Which of 10 crystals of space group P-6m2 that contain oxygen has an effective electron mass of 0.34 mₑ, within 0.01 mₑ? To answer this, r2SCAN calculations are run in the unnamed code on one candidate after another. Earlier calculations give the minimum direct gap for each candidate, as shown in the following table.

| candidate | minimum direct gap (eV) |
|---|---|
| Sc2AlGaO6 | 4.040 |
| HfSiO4 | 5.322 |
| Sc2AlInO6 | 3.278 |
| GeSnO4 | 2.859 |
| LaLuO3 | 2.518 |
| AlGaIn2O6 | 2.825 |
| Lu2GaInO6 | 2.826 |
| LaScIn2O6 | 2.021 |
| ScAlBi2O6 | 2.033 |
| Y2GaInO6 | 3.178 |

Among crystals of space group P-6m2 that contain oxygen, earlier results show that those with a larger minimum direct gap mostly also have a larger effective electron mass. This trend guided the choice of candidates.

The first calculation is made for AlGaIn2O6 and gives 0.26 mₑ. This is too low, so a crystal with a larger minimum direct gap is tried next: Sc2AlInO6, whose minimum direct gap is 3.278 eV. It gives 0.60 mₑ. A linear estimate from the two most recent results places the target near a minimum direct gap of 2.932 eV. Among the crystals left, GeSnO4, with 2.859 eV, is closest and yields 0.33 mₑ. With this result the search is complete: this crystal is the one that was looked for, and it took three runs to find it.